# Screening crystals that contain selenium for a wanted elastic constant C13

Goal: find, among 13 crystals that contain selenium, a crystal whose elastic constant C13 is 15 GPa give or take 1 GPa. Method: PBE+D3(BJ), code: VASP, one crystal per run.

Before starting, it helps to have the formation energy of each candidate at hand. These values come from earlier calculations:

```
candidate          formation energy (eV/atom)
Hf3SeS5 (P3m1)                        -1.6350
WSeS (P-6m2)                          -0.7388
BiAsTe2Se (R3m)                       -0.1641
TaSe2 (CdI2 type)                     -0.7899
Al2SeS (P3m1)                         -0.7767
GeSeS (P6_3mc)                        -0.2268
In2Se2S (P-3m1)                       -0.5166
ZrHf3Se8 (P-3m1)                      -1.3373
Sb2Se (P4/nmm)                         0.0700
Zn3Te2Se (P3m1)                       -0.4477
La2Se3 (R-3m)                         -1.8906
MoTeSe (P-6m2)                        -0.4482
ReTeSe (P6_3mc)                        0.0685
```

For crystals that contain selenium, earlier results show an elastic constant C13 that is mostly higher where the formation energy is higher. We let this guide which candidate to try.

We begin with WSeS and obtain 12 GPa.

To bring the value up we choose a higher formation energy: In2Se2S has -0.5166 eV/atom and gives 15 GPa.

The result lies within the tolerance, so this crystal is the one we wanted.